Searching crystals of space group Pm for a wanted band gap

Question: which of these 14 crystals of space group Pm reaches a band gap of 2.236 eV, within 0.020 eV? We answer it with PBE0@PBE in GPAW 26.7.0, one candidate per run. Structure relaxation was a separate step. It used another method, r2SCAN+D3(BJ). For every candidate, the mean atomic mass is known in advance. Here it is.

```
candidate	mean atomic mass (u)
Ga8Te3Se3S2	77.6
Ga2In6Te3Se5	100.4
Mo4Te3SeS4	81.2
Al6Ga2Te3Se5	67.4
W3MoTe2S6	91.3
Al8Te3Se3S2	56.2
WMo3Se2S6	68.5
WMoSe3S	91.5
HfPtSe2S2	99.3
Al5Ga2InTe3Se5	72.9
AlGa2In5Te3Se5	94.9
Mo4Se7S	80.7
Al4Ga2In2Te3Se5	78.4
Hf2Se3S	104.3
```

Earlier results for crystals of space group Pm show a pattern. Those with a higher mean atomic mass mostly have a smaller band gap. This guides our choice.

The search begins with Ga2In6Te3Se5, which gives 1.407 eV. This falls short. We try Al8Te3Se3S2, with a lower mean atomic mass of 56.2 u. It gives 2.242 eV. This is the crystal we were looking for.